The task is to find, among 13 crystals of space group P1, a crystal with an effective electron mass of 0.196 mₑ, within 0.030 mₑ. Candidates are calculated one at a time with r2SCAN in VASP 6.6.1. Previously calculated values of band gap are as follows.

```
candidate,band gap (eV)
ZnCd5W2N8,1.625
HfSi2GeO8,4.545
Na4MgZnSi2O8,4.187
MgZnIn2Si2N6,2.257
Li8Se3SO16,5.083
Zr3Si6Ge3N16,3.297
Cd4TeSeS2,0.955
Si3GeN4O2,4.862
MgZn3Si2Ge2O12,3.538
Rb2Au2ICl5,0.644
Be2SiGeAs2P2,0.940
ZnCd2HgS4,1.191
Mg3ZnSi2Ge2N8,3.694
```

In earlier results for crystals of space group P1, the effective electron mass is mostly larger when the band gap is larger. This relation is used to select the next candidate.

1. First, Be2SiGeAs2P2 is calculated. Its effective electron mass is 0.311 mₑ.
2. Since the value exceeds the target, a crystal with a smaller band gap is chosen next. This is Rb2Au2ICl5, at 0.644 eV, which gives 0.211 mₑ.

This matches the target within the tolerance, so this crystal is the one sought.